A mean nearest-neighbour distance of 2.731 Å, within 0.020 Å, is the target of this search among 13 crystals that contain cobalt. For each candidate, the mean nearest-neighbour distance is obtained from a separate SevenNet-0 calculation in SevenNet 0.13.0. The candidates are listed below together with their mean atomic mass, which is known beforehand.

\begin{tabular}{lr}
\hline
candidate & mean atomic mass (u) \\
\hline
Co4Se7S (R3) & 68.38 \\
TiCo2Sn (Heusler) & 71.11 \\
Co3NiCu2 (C2/m) & 60.43 \\
CoCuAgSn (F-43m) & 87.26 \\
CoSnO3 (R-3) & 45.13 \\
ZrCoF6 (Fm-3m) & 33.02 \\
TiAl8CoCu2 (P422) & 37.48 \\
Co2Si (P6\_3/mmc) & 48.65 \\
NdCoO3 (cubic perovskite) & 50.23 \\
ScMnCo (Imma) & 52.94 \\
FeCo3 (C2/m) & 58.16 \\
Al6CoNiRu4 (Cmmm) & 56.98 \\
Al2CoIr (Heusler) & 76.28 \\
\hline
\end{tabular}

The choice of candidates is guided by earlier results for crystals that contain cobalt, in which a higher mean atomic mass mostly goes with a larger mean nearest-neighbour distance.

For TiAl8CoCu2, the first candidate, the calculated mean nearest-neighbour distance is 2.505 Å. A higher mean atomic mass is sought in the next candidate because the last result lies below the target. This leads to ScMnCo, with 52.94 u, which gives 2.544 Å. This result is below the target, so a crystal with a higher mean atomic mass is taken next: Co4Se7S, whose mean atomic mass is 68.38 u. It gives 2.394 Å. The calculation of Co4Se7S does not follow the rule of thumb, as the result moved away from the target. Other factors besides the mean atomic mass are thus involved, and the search continues. A higher mean atomic mass is sought in the next candidate because the last result lies below the target. This leads to CoCuAgSn, with 87.26 u, which gives 2.722 Å. The target is thereby met within the tolerance, and this crystal is taken as the one looked for.